The task is to find the pressure at which Ti2AlC (P6_3/mmc) has a maximum zone-centre phonon frequency without LO shift of 677 cm⁻¹, within 2 cm⁻¹, using PBE calculations in the unnamed code. Here the choice is restricted: a run can be set up at 0, 3, 6, 9 and 12 GPa, but nowhere else.

To begin with, a calculation at 12 GPa yields 686 cm⁻¹.

With the first run at a limit of the range and its value too high, the remaining candidates all lie on one side. Trying 9 GPa next gives 676 cm⁻¹.

That is within the tolerance, so the search ends after two runs.

Strictly, interpolation between the runs suggests 677 cm⁻¹ is hit at about 9.30 GPa.